# A screen of crystals that contain gallium by band gap

The question is which of 13 crystals that contain gallium has a band gap of 2.305 eV, within 0.090 eV. The band gap is calculated with optB88-vdW in CP2K 2026.2, one candidate at a time. The calculations rest on structures relaxed earlier with PBE+D3(BJ). The table gives the known mean atomic mass of every candidate.

| candidate | mean atomic mass (u) |
|---|---|
| Ga3InTe4 (P3m1) | 104.30 |
| AlGa2B3N6 (Amm2) | 23.57 |
| GaInTeSe (Cm) | 97.78 |
| Ga2Au2Se3S (P3m1) | 100.29 |
| Al2GaInTeSe3 (Cm) | 75.38 |
| Li2Ga2Se3S (P3m1) | 52.79 |
| GaB5Sb3N3 (C2) | 44.26 |
| GaInSe2 (P6_3mc) | 85.62 |
| GaSe (rock salt) | 74.35 |
| GaSe (P6_3/mmc) | 74.35 |
| GaSe (P6_3mc) | 74.35 |
| GaSe (P-6m2) | 74.35 |
| Al2GaBN4 (Cm) | 23.82 |

Among crystals that contain gallium, a higher mean atomic mass mostly goes with a smaller band gap, according to earlier results. The search uses this trend to pick the next candidate.

Ga3InTe4 comes first and gives 0.184 eV. A value that is too low calls for a lower mean atomic mass, so GaB5Sb3N3, whose mean atomic mass is 44.26 u, is calculated next, giving 0.469 eV. The value is too low, which points to a lower mean atomic mass. The next candidate, AlGa2B3N6 at 23.57 u, gives 2.268 eV. This crystal meets the target of 2.305 eV, so the search ends after three runs.